Which strain along [0001] under uniaxial stress gives AlInBi2 (R-3m) a uniaxial stress of 0.126 GPa within 0.020 GPa? Calculations with PBE in VASP answer this. No settings other than -3, -1.5, +1.5 and +3 % can be run.

Starting from +3 % gives 0.195 GPa.

The search moves to +1.5 %, because the value is too high and more stretching needs more tensile stress. The result there is 0.140 GPa. That matches the target of 0.126 GPa within the tolerance, and the search stops here.